We look for the biaxial strain in the (001) plane at which the band gap of PtP2 (Pa-3) reaches 1.150 eV, within 0.020 eV, and answer this with r2SCAN calculations in VASP. We restrict the search to -1.5, 0, +1.5 and +3 %, since the setup allows runs at these settings only.

The first run, at 0 %, gives 1.325 eV. Since the value is too high and one point gives no direction, we make a second run at -1.5 %. It yields 1.425 eV. By a linear estimate, the target lies at about +2.6 %. The run at +3 %, the nearest available setting, gives 0.968 eV. Drawing a straight line through the last two results, we expect the target at about +1.2 %. The closest setting we can use is +1.5 %, which gives 1.138 eV. This lies within the tolerance, and the search closes after four runs.